Here we search for the biaxial strain in the (100) plane that gives SiO2 (Pccn) a volume per atom of 13.165 Å³, with a tolerance of 0.020 Å³, by running non-SCC DFTB calculations in DFTB+. Runs are available at 0, +1, +2 and +3 % and at no other settings.

We start at 0 % and get 13.050 Å³. A value that is too low can be corrected with some basic physics: stretching a crystal usually gives it more volume. So we move to +2 %. This gives 13.295 Å³.

A straight line through the last two runs reaches the target at about +0.9 %. The nearest available setting is +1 %, which gives 13.172 Å³. This is within the tolerance of the target, so the search ends here after three runs.